The task is to tune the strain along [100] under uniaxial stress for Ti3GeO8 (C2) until its density is 2.12 g/cm³, give or take 0.01 g/cm³. Each run is a PBEsol calculation in VASP. Runs are possible only at -3.6, -2.4, -1.2 and 0 %.

The search begins at 0 %, where the value is 2.06 g/cm³. We try −1.2 % next, because the value is too low and stretching a crystal usually lowers its density. The run gives 2.09 g/cm³. From the last two runs, a linear estimate gives about −2.4 %. The closest setting we can use is −2.4 %. This gives 2.12 g/cm³. The tolerance is met, and no further run is needed.

Table of runs, in the order made:

| strain (%) | density (g/cm³) |
|---|---|
| 0 | 2.06 |
| −1.2 | 2.09 |
| −2.4 | 2.12 |